Finding the biaxial strain in the (001) plane that gives Ta2O5 (Pmm2) a wanted effective hole mass

Using r2SCAN+rVV10 in VASP, the effective hole mass of Ta2O5 (Pmm2) is calculated at several values of the biaxial strain in the (001) plane until it comes to 1.83 mₑ, within 0.01 mₑ. Before these calculations, the structures had been relaxed with r2SCAN. Only the following settings can be run: -3, -2, -1 and 0 %.

Starting at 0 %, the value comes out as 1.80 mₑ. Next run: -1 %, which gives 1.83 mₑ. It was chosen because the first run used a setting at one end of the range and gave too low a value, so all remaining candidates lie on one side. This is within the tolerance, so the search stops here.